### Setting the density of states near the Fermi level of RuMo (WC type) with the biaxial strain in the (0001) plane: a worked example

Which biaxial strain in the (0001) plane gives RuMo (WC type) a density of states near the Fermi level of 0.76 states/eV per atom? We accept any result within 0.01 states/eV per atom. To find out, we run PBEsol calculations in VASP. Only the following settings can be chosen for a run: -3.6, -2.4, -1.2 and 0 %.

First we try 0 %. We obtain 0.89 states/eV per atom.

The first run sat at one end of the range of settings, and its result came out too high. That leaves settings on one side only. The next run, at -2.4 %, gives 0.79 states/eV per atom.

From the last two runs, a linear estimate gives about -3.1 %. The nearest available setting is -3.6 %. It yields 0.76 states/eV per atom.

That is what we wanted. The target of 0.76 states/eV per atom is reached within the tolerance, and the search ends after three runs.